Our aim was to find a candidate among 8 crystals that contain zirconium with an effective electron mass within 0.01 mₑ of 0.81 mₑ. The calculations were done one crystal at a time in VASP with r2SCAN. For the crystal structures we relied on a previous relaxation done with r2SCAN+D3(BJ).

The table below lists the band gap of each candidate, taken from earlier calculations.

```
candidate,structure,band gap (eV)
ZrS2,CdI2 type,1.167
ZrMo2O8,C2/m,3.322
ZrTiSe2S2,P3m1,0.323
ZrNCl,R-3m,2.062
ZrPtS4,P2/m,0.897
ZrSn2SeS5,P3m1,1.000
ZrSeS,P3m1,0.919
Zr2HfS6,P-3m1,1.179
```

For crystals that contain zirconium, a larger band gap usually goes along with a larger effective electron mass, based on earlier results. This helped us choose the next candidate.

We started with ZrS2, which gives 0.67 mₑ.

The result is too low. ZrNCl, with a band gap of 2.062 eV, is a candidate with a larger band gap, and it gives 0.81 mₑ.

Since this is within the tolerance of the target, we can stop here.